The aim is to find the biaxial strain in the (001) plane for which Al2GaAs3 (I-4m2) has a minimum direct gap of 1.564 eV, with a tolerance of 0.030 eV. Each run is a calculation with G0W0@PBE in VASP 6.6.1. All crystal structures were first relaxed with PBE, and the calculations were then done on those structures. Keep in mind that runs exist for -2, -1, 0, +1 and +2 % only.

Starting at +1 %, we obtain 1.737 eV.

The result is above the target. A single run does not tell us the direction, so a second one follows at +2 %, giving 1.569 eV.

The result lies within the tolerance, and no further runs are needed.